At which strain along [100] under uniaxial stress does the volume per atom of Ti3TaSi4 (Pmmm) reach 14.553 Å³, within 0.008 Å³? Calculations with PBEsol in Quantum ESPRESSO answer this. The calculations are limited to -1.6, -0.8, 0, +0.8 and +1.6 %.

Starting at -1.6 %, we obtain 14.402 Å³. So far the result is too low, and stretching a crystal usually gives it more volume. The search therefore moves to 0 %, with 14.481 Å³. A straight line through the last two runs reaches the target near +1.46 %. The nearest available setting, +1.6 %, gives 14.553 Å³. That matches 14.553 Å³ within tolerance, so the search stops here, after three runs.